Task: find which of 16 crystals of space group P3m1 has a maximum zone-centre phonon frequency without LO shift of 210.78 cm⁻¹, within 20.00 cm⁻¹. The maximum zone-centre phonon frequency without LO shift is calculated for one candidate at a time with PET-OMat-S in UPET.

Earlier calculations give the following values of bulk modulus for the candidates.

| candidate | bulk modulus (GPa) |
|---|---|
| Zr2TaSiC2 | 185 |
| Fe6Si3SnPb2 | 109 |
| TaGe2B | 94 |
| CoRhBiAs | 122 |
| ZnCdSe2 | 49 |
| Al3Ga2InSb6 | 43 |
| TiNbRuN3 | 248 |
| HfV2WN4 | 308 |
| HfWB | 186 |
| AlWCN | 208 |
| Hf8Al2C3N3 | 178 |
| Co2NiSiGe | 184 |
| In6SbAs4P | 46 |
| Nb2Fe8WMo | 156 |
| ZrHf3Nb2N6 | 253 |
| Ga3InSb4 | 41 |

Among crystals of space group P3m1, a higher bulk modulus has mostly gone with a higher maximum zone-centre phonon frequency without LO shift in earlier results, and the search uses this to choose the next candidate.

1. First candidate: HfWB. Calculated maximum zone-centre phonon frequency without LO shift: 638.80 cm⁻¹.
2. Too high. Moving to a lower bulk modulus, Ga3InSb4 (41 GPa) is calculated and yields 201.78 cm⁻¹.

That matches the target of 210.78 cm⁻¹, so this crystal is the one sought. The search is complete after two runs.